Among 14 crystals of space group I4_1/amd that contain oxygen, we look for a mean nearest-neighbour distance of 2.26 Å within 0.02 Å, computing each candidate with PBE in GPAW. The candidates and their known mean atomic mass are:

| candidate | mean atomic mass (u) |
|---|---|
| YPO4 | 30.65 |
| GeO2 | 34.88 |
| LuAsO4 | 52.31 |
| ZrO2 | 41.07 |
| HfNbO4 | 55.90 |
| LuPO4 | 44.99 |
| LiLuO2 | 53.48 |
| CeO2 | 57.37 |
| LiBiO2 | 61.98 |
| SiO2 | 20.03 |
| LiTiO2 | 21.70 |
| ZrSiO4 | 30.55 |
| MnNiO2 | 36.41 |
| LaVO4 | 42.31 |

Among crystals of space group I4_1/amd that contain oxygen, a higher mean atomic mass mostly goes with a larger mean nearest-neighbour distance, according to earlier results. We use this to pick the next candidate.

The first candidate is GeO2, and its mean nearest-neighbour distance comes out as 1.89 Å.

This is too low, so we take a crystal with a higher mean atomic mass next: HfNbO4, whose mean atomic mass is 55.90 u. It gives 2.18 Å.

The last two results define a line that meets the target at a mean atomic mass of roughly 61.70 u. We choose LiBiO2, with 61.98 u, and get 2.37 Å.

A straight line through the two latest results points to a mean atomic mass near 58.46 u. Of the candidates left, CeO2 (57.37 u) fits best. It gives 2.25 Å.

The value meets the target of 2.26 Å within the tolerance, so this crystal is the one we want.